The task is to pick out, from 13 crystals of the CsCl type, a crystal whose maximum zone-centre phonon frequency without LO shift is 205 cm⁻¹ within 8 cm⁻¹. Each candidate is calculated in turn with optB86b-vdW, using VASP. The table below gives the known mean atomic mass of each candidate.

```
candidate  mean atomic mass (u)
LiZn                       36.2
ZnAg                       86.6
FeNi                       57.3
FeCo                       57.4
AlCo                       43.0
ZnFe                       60.6
AlRu                       64.0
ZnCu                       64.5
LiAg                       57.4
ZnAu                      131.2
HfZn                      121.9
YCu                        76.2
ZnNi                       62.0
```

In earlier results for crystals of the CsCl type, the ones with a higher mean atomic mass were mostly the ones whose maximum zone-centre phonon frequency without LO shift was lower, and that guided the order of the search.

1. Starting with FeCo, the result was 240 cm⁻¹.
2. Since the result is above the target, I moved to a higher mean atomic mass and took ZnCu (64.5 u), which gave 199 cm⁻¹.

That matches the target of 205 cm⁻¹ within the tolerance, so this is the crystal I was looking for. It took two runs to find it.